Using VASP with PBE, I went through 11 films with (010) faces one at a time to find one with a surface energy of 0.570 J/m², within 0.090 J/m².

For each candidate, the mean nearest-neighbour distance from earlier calculations is as follows.

| candidate | crystal structure | film | mean nearest-neighbour distance (Å) |
|---|---|---|---|
| AlMo3(010) | Immm | 4.4 Å | 2.609 |
| FeCoB2(010) | Amm2 | 4.3 Å | 1.930 |
| AlGaCu2O4(010) | C2/m | 4.4 Å | 1.841 |
| Al2O3(010) | Pnnm | 19.4 Å | 1.728 |
| MnNiP(010) | Pnma | 3.4 Å | 2.292 |
| Pt2SiGe(010) | P2_1/m | 3.7 Å | 2.463 |
| Ca2ZnPt(010) | Amm2 | 8.4 Å | 2.735 |
| Ag2Te(010) | P2_1/c | 4.5 Å | 2.733 |
| Ge2Sn2Te3Se(010) | Cm | 10.8 Å | 2.765 |
| HfTiN(010) | Cmmm | 11.3 Å | 2.135 |
| ZrTiGe2(010) | Amm2 | 7.7 Å | 2.697 |

Among films with (010) faces, a larger mean nearest-neighbour distance has mostly gone with a lower surface energy in earlier results, so the search uses that as a guide. First candidate: ZrTiGe2(010). Its surface energy comes out at 1.492 J/m². Too high. Going to a larger mean nearest-neighbour distance, I picked Ca2ZnPt(010) (2.735 Å), which gives 0.688 J/m². The result is above the target, so the next candidate should have a larger mean nearest-neighbour distance. Ge2Sn2Te3Se(010) has 2.765 Å and comes out at 0.249 J/m². Nothing found after three runs. The goal was 0.570 J/m², and the results point to a mean nearest-neighbour distance somewhere between 2.735 Å and 2.765 Å. No candidate left to try sits in that range. The nearest value came from Ca2ZnPt(010), with 0.688 J/m².